Matching a target band gap among crystals that contain gallium

Among 14 crystals that contain gallium, one with a band gap of 3.39 eV, within 0.10 eV, was sought. Candidates were calculated one after another with HSEsol, using VASP 6.6.1. Before these calculations, all structures had been relaxed with PBEsol.

The following table gives the known mean atomic mass of each candidate.

| candidate | structure | mean atomic mass (u) |
|---|---|---|
| GaSbN2 | P3m1 | 55 |
| GaInCu2Se4 | I-4 | 78 |
| Al4Ga4Sb3As5 | Pm | 70 |
| AlGaO3 | R-3 | 29 |
| AlGaIn2O6 | P-6m2 | 42 |
| GaAlAs2 | Pmn2_1 | 62 |
| Sc2GaInS6 | R3 | 47 |
| Sc2GaInO6 | P-6m2 | 37 |
| Ga2InN3 | P3m1 | 49 |
| LiGa2AgO4 | P3m1 | 40 |
| GaIn3P4 | P-43m | 67 |
| YAl2GaN4 | Pm | 34 |
| GaInN2 | P-4m2 | 53 |
| LuGa2InO6 | P-3m1 | 53 |

Among crystals that contain gallium, a higher mean atomic mass had mostly gone with a smaller band gap in earlier results. The choice was guided by this.

1. For the first candidate, LiGa2AgO4, the result was 0.16 eV.
2. A candidate with a lower mean atomic mass was needed because the result was too low. AlGaO3, with 29 u, gave 5.90 eV.
3. Drawing a straight line through the previous two results pointed to a mean atomic mass of about 34 u. Among those left, YAl2GaN4 (34 u) was closest. Its result was 3.33 eV.

The search ended here, since this was the crystal that had been sought.